For VPO4 (Cmcm), the biaxial strain in the (001) plane is varied until the density is 3.884 g/cm³ within 0.005 g/cm³. Each run is a PBEsol calculation in VASP. The settings open to us are limited to -2.25, -1.5, -0.75 and 0 %.

The first run, at 0 %, gives 3.796 g/cm³.
Current result too low, and stretching a crystal usually lowers its density, so the search moves to -0.75 %. Result: 3.824 g/cm³.
A linear estimate from the last two runs points to about -2.36 %. The closest available setting, -2.25 %, gives 3.887 g/cm³.
The search ends with this run, as the result lies within the tolerance.